### Which of the crystals that contain germanium has the wanted formation energy?

The goal is a formation energy of -0.4122 eV/atom, within 0.1000 eV/atom. The candidates are 11 crystals that contain germanium. We calculate them one after the other with PBEsol, using VASP 6.6.1.

Below is the mean atomic mass of each candidate. These values are already known.

| candidate | mean atomic mass (u) |
|---|---|
| VW3Si6Ge2 (Cm) | 76.4 |
| TlIr2Ge2 (P-3m1) | 146.8 |
| Cd2SiGeAs4 (I-4) | 78.2 |
| Fe2GeSn (P-6m2) | 75.8 |
| Ge2TeSe (P3m1) | 88.0 |
| NiRh2Ge3 (P-3m1) | 80.4 |
| Ge2Sb2Te3Se2 (Cm) | 103.3 |
| Ti2Ag2SiGe (Pmn2_1) | 68.7 |
| Ti2SiGeO8 (Immm) | 27.0 |
| Cd2Ge2Bi3P (C2) | 128.5 |
| Si6GeSnO16 (C2) | 25.7 |

Which candidate comes next? For crystals that contain germanium, earlier results help. A higher mean atomic mass there mostly means a higher formation energy. We start with NiRh2Ge3. Its formation energy comes out as -0.2831 eV/atom. The result is too high, so we go to a lower mean atomic mass. The next candidate is Fe2GeSn (mean atomic mass 75.8 u). We get -0.0868 eV/atom. Against the rule of thumb, Fe2GeSn moves us away from the target. The mean atomic mass is clearly not all that counts. The search continues. We continue with Ti2Ag2SiGe, whose mean atomic mass is lower at 68.7 u, because the last result is too high. This yields -0.3216 eV/atom. So this crystal is the one we wanted. We stop.